Electronic permittivity as a selection criterion within crystals with the wurtzite structure

The question here is which of 10 crystals with the wurtzite structure has an electronic permittivity of 8.15, within 0.20. The electronic permittivity was calculated with PBE in VASP, for one candidate at a time.

For each candidate, the minimum direct gap is already known from earlier calculations, as listed below.

| candidate | minimum direct gap (eV) |
|---|---|
| LiBr | 4.92 |
| GeC | 2.77 |
| MgTe | 2.37 |
| BAs | 2.05 |
| BeTe | 2.72 |
| SiC | 3.94 |
| MgS | 3.39 |
| AlP | 2.35 |
| BeO | 7.43 |
| BeSe | 3.95 |

Among crystals with the wurtzite structure, a larger minimum direct gap mostly goes with a lower electronic permittivity, according to earlier results. This guides which candidate to try next. Starting with MgS, we obtain an electronic permittivity of 4.01. This is too low, so the next candidate should have a smaller minimum direct gap. We chose BAs, with a minimum direct gap of 2.05 eV, which gives 9.68. From the last two results, a straight line suggests a minimum direct gap of about 2.41 eV. The nearest candidate still available is MgTe, with 2.37 eV, and its result is 5.48. Since the result is too low, we moved to a smaller minimum direct gap and calculated AlP (2.35 eV), obtaining 8.20. That matches the target of 8.15, so this is the crystal sought, found after four runs.